# Search over pressure for the lattice parameter a of ReWO6 (P4/mmm)

Target for ReWO6 (P4/mmm): lattice parameter a of 3.767 Å, tolerance 0.003 Å. The setting varied is pressure. Calculations use PBEsol in VASP. The grid of settings is fixed at 0, 4, 8 and 12 GPa, so every run has to use one of these.

First run at 12 GPa gives 3.733 Å. Current result: too low. Because pressure usually shortens the lattice parameters, 4 GPa is the setting to try next. The run gives 3.768 Å. Close enough to the target of 3.767 Å. Search finished.